**Searching zirconium vacancies for a chosen defect formation energy**

The target is a defect formation energy of 15.74 eV, with a tolerance of 0.50 eV. There are 11 zirconium vacancies to choose from. We calculate them one at a time, with PET-OMat-S in UPET. Here is a table of the outward shift of the neighbours for all candidates. The values come from earlier calculations.

```
candidate	crystal structure	defect	mean outward shift of neighbours (Å)
Zr2CN	P4/mmm	Zr vacancy (next to 2 C and 4 N), cell of 31 atoms	0.1
ZrPtSi2	Pmma	Zr vacancy, cell of 31 atoms	-0.2
ScZr	P3m1	Zr vacancy (site 5 of 5), cell of 39 atoms	-0.1
ZrTa2Si6	C222	Zr vacancy, cell of 35 atoms	-0.1
Zr2Sb	I4/mmm	Zr vacancy (5-fold site), cell of 29 atoms	-0.1
ScZrCu2	P4/mmm	Zr vacancy, cell of 31 atoms	0.0
Ba2ZrSnO6	P4/mmm	Zr vacancy, cell of 39 atoms	0.1
Zr6CN5	Cmmm	Zr vacancy (site 3 of 4), cell of 23 atoms	0.1
ZrHf3O8	P-4m2	Zr vacancy, cell of 47 atoms	0.2
ZrTi4N5	R-3m	Zr vacancy, cell of 39 atoms	0.0
Zr2Hf2CN3	R-3m	Zr vacancy, cell of 31 atoms	0.1
```

Earlier results for zirconium vacancies show a trend. Those with a larger outward shift of the neighbours mostly have a higher defect formation energy. We use this to guide our choice.

We start with the Zr vacancy in ScZrCu2. The calculation gives 1.81 eV. The target is higher than this. We move to a crystal with a larger outward shift of the neighbours. That is the Zr vacancy in ZrHf3O8, at 0.2 Å. The result is 15.91 eV. So this crystal matches the target of 15.74 eV. We can stop the search now.